The question here is which of 11 crystals that contain palladium has a mean nearest-neighbour distance of 2.66 Å, within 0.02 Å. The mean nearest-neighbour distance was calculated with PET-OMAD-S in UPET 0.3.1, for one candidate at a time.

The following table gives the known mean atomic mass of each candidate.

```
candidate       structure  mean atomic mass (u)
InPd2Sb            Pmn2_1                112.36
PdSe               P4_2/m                 92.70
In4Cu7Pd            P-3m1                 84.21
TiPdSi2            P2_1/m                 52.61
CuPdSb2             P-3m1                103.37
ScPd2Sn           Heusler                 94.13
YPdBi        half-Heusler                134.77
ZrPd3          Cu3Au type                102.62
NbPd2              I4/mmm                101.92
NiPd4Pt3Si8            Pm                 80.89
Al4AuPd              R-3m                 68.55
```

In earlier results for crystals that contain palladium, the mean atomic mass and the mean nearest-neighbour distance mostly rise together, so that a higher mean atomic mass goes with a larger mean nearest-neighbour distance. We use this to pick candidates. We started with PdSe, which gives 2.43 Å. The result falls short of the target, which points to a crystal with a higher mean atomic mass. For InPd2Sb, with 112.36 u, the value is 2.67 Å. That matches the target of 2.66 Å, so this is the crystal sought, found after two runs.